The density across crystals that contain nitrogen: finding a match to a target

The task is to find, among 9 crystals that contain nitrogen, a crystal whose density is 6.99 g/cm³ to within 0.30 g/cm³. Candidates are computed one by one with PBE in SIESTA. The mean atomic mass is already known for every candidate and is listed below.

```
candidate  structure  mean atomic mass (u)
TiNb2N3        P-6m2                 45.95
Ta3NbV2N6         P3                 68.47
TiWN2           Imm2                 64.93
TiMoN           Cmmm                 52.61
AlN        rock salt                 20.49
AlGaPN         P-6m2                 35.42
ZrHf3N4         Imm2                 85.34
Al3InN4        Pm-3m                 31.47
ZrTi3N4         Imma                 36.36
```

In earlier results for crystals that contain nitrogen, candidates with a higher mean atomic mass have mostly had a higher density, which points the search in a useful direction.

For the first candidate, ZrHf3N4, the calculation gives 11.89 g/cm³.

That is too high, so next we take a crystal with a lower mean atomic mass: TiMoN, whose mean atomic mass is 52.61 u. It gives 7.04 g/cm³.

The search is therefore over: this crystal meets the requirement.